Using UPET with PET-OMat-S, several runs were made to find the biaxial strain in the (0001) plane at which MoSiC2 (P3m1) has a density of 5.13 g/cm³, allowing a difference of 0.01 g/cm³. It should be kept in mind that runs are possible only at 0, +0.8, +1.6 and +2.4 %.

A first run is made at 0 %, and it gives 5.29 g/cm³. The current result is too high. From physics it is known that stretching a crystal usually lowers its density. Following this, the next run used +0.8 % and gave 5.23 g/cm³. From the last two runs, a straight line would reach the target near +2.13 %. Since the nearest available setting is +2.4 %, the next run uses it and gives 5.13 g/cm³. The result is within the tolerance, so the search is complete after three runs.